Using PBE in SIESTA, we search for the biaxial strain in the (10-10) plane at which the minimum direct gap of AlIn3O6 (R3) equals 1.71 eV within 0.02 eV. Calculations can be run at -2.4, -1.2, 0, +1.2 and +2.4 % and at no other settings.

Run 1 at 0 % gives 1.61 eV. Too low. One point gives no direction, so the second run is at +1.2 %, giving 1.49 eV. A straight line through the last two results meets the target at about −1.0 %, so we run at the nearest available setting, −1.2 %, and get 1.67 eV. The last step went the right way but not far enough, so the next run is at −2.4 %, further on. It gives 1.72 eV. This is within tolerance of the target, so the search ends.

All runs described above, in the order made:

| strain (%) | minimum direct gap (eV) |
|---|---|
| 0 | 1.61 |
| 1.2 | 1.49 |
| −1.2 | 1.67 |
| −2.4 | 1.72 |